Among 15 crystals that contain yttrium, one with a band gap of 0.94 eV, within 0.20 eV, is to be found. Candidates are calculated one by one with revPBE in SIESTA. The table below lists the formation energy for each candidate, taken from earlier calculations.

| candidate | formation energy (eV/atom) |
|---|---|
| YAl2InN4 (Pmmm) | −0.665 |
| Na2YAuF6 (Fm-3m) | −2.697 |
| LiY3Zn2Pd2 (R-3m) | −0.360 |
| YIn2N3 (P-3m1) | −0.417 |
| Y2Re4SiGeC2 (Amm2) | −0.384 |
| LuYTa2O8 (P2) | −3.165 |
| Y2AlSi2Sn (C2/m) | −0.519 |
| Na2YAuCl6 (Fm-3m) | −1.639 |
| SrYPt4C4 (F222) | 0.219 |
| SrYIr4C4 (F222) | 0.063 |
| LaYAl2O6 (R32) | −3.266 |
| YAlO3 (P6_3/mmc) | −3.128 |
| Y3InN4 (Pmmm) | −1.302 |
| YRe2SiC (Cmcm) | −0.495 |
| YHg (CsCl type) | −0.846 |

We can be guided by a trend seen before in crystals that contain yttrium: those with a higher formation energy mostly have a smaller band gap.

1. The first candidate is LaYAl2O6, and its band gap comes out as 4.48 eV.
2. The result is above the target. The next candidate should have a higher formation energy, so we take Y2AlSi2Sn (−0.519 eV/atom) and obtain 0.00 eV.
3. From a straight line through the last two results we estimate a formation energy of −1.095 eV/atom. The nearest candidate left is Y3InN4, with −1.302 eV/atom, giving 0.81 eV.

We have found the crystal we were looking for, which ends the search.